At which biaxial strain in the (100) plane does the strain normal to the plane of HfTaSe4 (P2/m) come to -0.67 %, within 0.10 %? Calculations with PBE+D3(BJ), carried out in VASP 6.6.1, are used to answer this. A run may be performed at each of the settings -2.4, -1.2, +1.2 and +2.4 %, but at no other setting.

At +2.4 %, the first calculation yields -0.98 %. The result so far is too low, and since a crystal that is stretched in a plane usually gets thinner across it, the setting -1.2 % is the appropriate next step. It gives 0.48 %. The straight line through the two most recent results meets the target at roughly +1.6 %. At +1.2 %, the nearest setting available, the result is -0.48 %. The target of -0.67 % lies between the results for +1.2 % and +2.4 %, which are neighbouring settings, but neither result is within the tolerance. The closer of the two is +1.2 %, with -0.48 %. A straight line between the two results reaches the target at about +1.7 %.